Aim: a crystal among 9 crystals of space group I-42m with a static permittivity of 10.3, within 0.1. Method: r2SCAN in the unnamed code, one candidate at a time.

Known values of the band gap, from earlier calculations, for each candidate:

```
candidate   band gap (eV)
K2NaSbS4            2.662
Mg2ZnHgS4           2.186
Zn2AlAgS4           2.423
Cs3NbO8             3.377
Mg2ZnHgTe4          1.457
Zn2AlAgTe4          1.583
KMg2GaS4            3.353
Mg2InAgS4           2.220
BeAl2SiAs4          1.509
```

I guide the choice by a trend seen in earlier results for crystals of space group I-42m: those with a larger band gap mostly have a lower static permittivity.

The first candidate is Mg2ZnHgS4, which gives 9.3. With the result below the target, I go to a smaller band gap and calculate Zn2AlAgTe4 (1.583 eV). It gives 10.3. The result is close enough to 10.3, so this crystal is my answer.